My question here is which of 15 crystals of space group I-42m reaches a density of 5.67 g/cm³, with a tolerance of 0.20 g/cm³. I answered it by calculating candidates one after another with PET-OMat-S in UPET 0.3.1. The following table shows the mean atomic mass for each candidate, known in advance.

```
candidate    mean atomic mass (u)
Ni4PtRuSi6                  58.29
GaAgHg2S4                   88.38
BeAl2SiP4                   26.87
CoCu2GeSe4                  71.82
In2CdS4                     67.18
Zr2HfTiO8                   44.73
Mg2AlCuSe4                  56.88
La4MnFe3Si4                 74.20
Cu2HgSiTe4                 108.27
La2CrO6                     47.31
Li2MnSiO4                   20.11
LaYSc2O6                    41.37
Li3PO4                      14.47
HfCo4Ge6                    77.27
Li3PS4                      22.50
```

Earlier results for crystals of space group I-42m show that those with a higher mean atomic mass mostly have a higher density. I use this to guide the choice of the next candidate.

A first calculation, for HfCo4Ge6, gives 8.54 g/cm³.

The result is above the target. Moving to a lower mean atomic mass, I took BeAl2SiP4, at 26.87 u, which gives 2.36 g/cm³.

A straight line through the last two results puts the target at a mean atomic mass of about 53.86 u. Of the remaining candidates, Mg2AlCuSe4 comes nearest, at 56.88 u, and it gives 3.86 g/cm³.

As the value is too low, I went on to CoCu2GeSe4, whose mean atomic mass of 71.82 u is higher. The calculation gives 5.42 g/cm³.

From the last two results, a linear estimate gives a mean atomic mass of about 74.21 u for the target. The candidate left with the closest mean atomic mass is La4MnFe3Si4 (74.20 u), and it gives 6.03 g/cm³.

In all, I made five runs in this search. On the evidence of those runs and of the rule by which candidates were chosen, the crystal I was seeking should have a mean atomic mass between 71.82 u and 74.20 u, but no candidate left untried lies in that interval. The closest value among my results was 5.42 g/cm³, obtained for CoCu2GeSe4.